Task: find the pressure at which the lattice parameter a of PtIr5W6 (Pmm2) reaches 2.759 Å, within 0.001 Å. Calculations use PBE in CP2K 2026.2. No settings other than 0, 2.5, 5 and 10 GPa can be run.

Starting at 0 GPa, the result is 2.771 Å. The result so far is too high, and pressure usually shortens the lattice parameters. On that basis the search continues with 2.5 GPa, which returns 2.765 Å. The last two runs, joined by a straight line, point to roughly 5.0 GPa. Run at 5 GPa: 2.758 Å. That meets the target of 2.759 Å within the set tolerance, so no further runs are needed.